Sheets that contain molybdenum screened by electron affinity

Which of 8 sheets that contain molybdenum had an electron affinity of 4.411 eV, to within 0.030 eV, was determined by calculating one candidate at a time with r2SCAN+rVV10 in the unnamed plane-wave code.

Earlier calculations had already given the band gap of every candidate. These values were as follows.

| candidate | form | band gap (eV) |
|---|---|---|
| ZnMoO4 | single layer | 3.353 |
| Mo3Se2S4 | single layer | 1.711 |
| WMoTe4 | 3 layers | 1.146 |
| WMoSe4 | single layer | 1.606 |
| CoMoTeO6 | 2 layers | 1.575 |
| MoTe2 | 4 layers | 0.969 |
| MoTe4Br | single layer | 1.254 |
| MoSe2 | 4 layers | 1.114 |

Among sheets that contain molybdenum, a larger band gap had mostly gone with a larger electron affinity in earlier results, and the candidates were chosen accordingly.

The first candidate was WMoTe4, with an electron affinity of 3.831 eV.

This was too low, so a crystal with a larger band gap came next: Mo3Se2S4, with 1.711 eV. It gave 4.231 eV.

The result fell short of the target, and ZnMoO4, whose band gap was 3.353 eV, was chosen for its larger band gap. It gave 4.617 eV.

The search was stopped at this point. Judged by the results and by the rule behind the search, the crystal sought should have had a band gap from 1.711 eV to 3.353 eV. None of the untried candidates lay within these bounds. The closest value recorded, 4.231 eV, belonged to Mo3Se2S4.